Among 11 crystals that contain oxygen, we seek one with a minimum direct gap of 1.70 eV, allowing a deviation of 0.10 eV. Each candidate is calculated separately with PBEsol, using the unnamed code.

The table below shows the formation energy of every candidate, as known from earlier calculations.

| candidate | formation energy (eV/atom) |
|---|---|
| LuAlO3 (R-3c) | -3.3273 |
| CaCdO2 (P4/nmm) | -2.0703 |
| MgCdO2 (P4/nmm) | -1.8363 |
| Cu2O (Pn-3m) | -0.3813 |
| Al2O3 (Cmcm) | -2.8351 |
| InPO4 (I4_1/amd) | -2.0414 |
| BaZrAl2O6 (R32) | -2.9785 |
| BaSO4 (Cmcm) | -2.3295 |
| ThZrTiO6 (Cm) | -3.4877 |
| La2ScAlO6 (C2/m) | -3.4874 |
| Ta2O5 (Pbam) | -2.7877 |

The choice of candidates followed a trend seen in earlier results for crystals that contain oxygen, where a higher formation energy mostly comes with a smaller minimum direct gap.

The search starts with La2ScAlO6, whose minimum direct gap comes out at 4.06 eV. Being above the target, this calls for a higher formation energy. The next candidate is therefore CaCdO2, whose formation energy of -2.0703 eV/atom leads to 1.68 eV. This crystal is therefore the one the search was looking for, found after two runs.